Biaxial strain in the (001) plane and the density of Ba2HfTiO6 (Amm2)

We seek the biaxial strain in the (001) plane at which Ba2HfTiO6 (Amm2) has a density of 6.879 g/cm³, within 0.020 g/cm³. The answer comes from PW91 calculations in SIESTA. Only the settings -2, -1, 0, +1 and +2 % are available for runs.

A first run at -2 % gives 7.175 g/cm³. The value so far is too high. It is known that stretching a crystal usually lowers its density. The next run therefore used 0 % and gave 6.981 g/cm³.

A straight line through the last two runs reaches the target at about +1.1 %. The nearest available setting is +1 %. It gives 6.882 g/cm³. This matches the target within the tolerance, so the search ends after three runs.